### Crystals that contain ruthenium: selection of a crystal with a given density of states at the Fermi level

Among 8 crystals that contain ruthenium, a crystal with a density of states at the Fermi level of 0.65 states/eV per atom ± 0.01 states/eV per atom is sought. Candidates are calculated one after another using the unnamed code at the r2SCAN level. The geometries were taken from an earlier relaxation with PBEsol. The mean atomic mass of each candidate is already known and is listed below.

| candidate | structure | mean atomic mass (u) |
|---|---|---|
| NbRu2PbO6 | P4/mmm | 59.82 |
| V4CoRu | P4/mmm | 60.63 |
| CoCu4Ru | P4/mmm | 69.03 |
| Ir3RuSn4 | R3 | 144.07 |
| Ta4CoRu | P4/mmm | 147.30 |
| RuWO5 | Amm2 | 52.13 |
| CoRuSi4 | P4/mmm | 45.39 |
| HfRu2PbO6 | P4/mmm | 68.38 |

Earlier results for crystals that contain ruthenium show that those with a higher mean atomic mass mostly have a higher density of states at the Fermi level. This is used to guide the choice of candidates.

A first calculation for CoRuSi4 gave a density of states at the Fermi level of 0.36 states/eV per atom. As the last result is too low, CoCu4Ru, with a higher mean atomic mass (69.03 u), was calculated next and gave 0.65 states/eV per atom. The result lies within the tolerance, and the crystal is taken as the one that was looked for.